# Fermi velocity of CuO (rock salt) as a function of pressure, and where it meets the target

We want to know at which pressure the Fermi velocity of CuO (rock salt) comes to 4.68 ×10⁵ m/s, give or take 0.01 ×10⁵ m/s. The calculations were done with PBE in VASP. I should say that runs are possible at 0, 4, 8, 12 and 16 GPa and at nothing in between.

The first run, at 0 GPa, gave 4.55 ×10⁵ m/s. Next comes 8 GPa, with a result of 4.69 ×10⁵ m/s. The reason for this choice is that the first run, at an end of the available settings, gave a value that was too low, which leaves only one side open. That meets the target within the tolerance, so there was no need to go further. In all, the search used two runs. Interpolating between the runs, exactly 4.68 ×10⁵ m/s would be reached at about 7.43 GPa.